Searching crystals of space group Cm for a target band gap

Which of 8 crystals of space group Cm reaches a band gap of 2.06 eV, within 0.09 eV? We answer this with PBE in VASP, calculating one candidate at a time. All structures use geometries that PBEsol relaxed beforehand.

The following table gives the known mean atomic mass for all candidates.

| candidate | mean atomic mass (u) |
|---|---|
| Cs2Cu2Br3Cl3 | 73.9 |
| TaVAl2O8 | 34.5 |
| TaNbO5 | 50.6 |
| AlGaIn3P5 | 59.6 |
| Na3LiS6 | 26.8 |
| Rb2Cu2Br3Cl3 | 64.4 |
| K2Cu2Br3Cl3 | 55.1 |
| La2TaSbO8 | 59.0 |

The search draws on a trend from earlier results: crystals of space group Cm with a higher mean atomic mass mostly have a smaller band gap.

AlGaIn3P5 comes first and gives a band gap of 1.20 eV. To raise the value, the next candidate is TaNbO5, with a lower mean atomic mass of 50.6 u. It gives 2.08 eV. This crystal meets the target, and the search ends.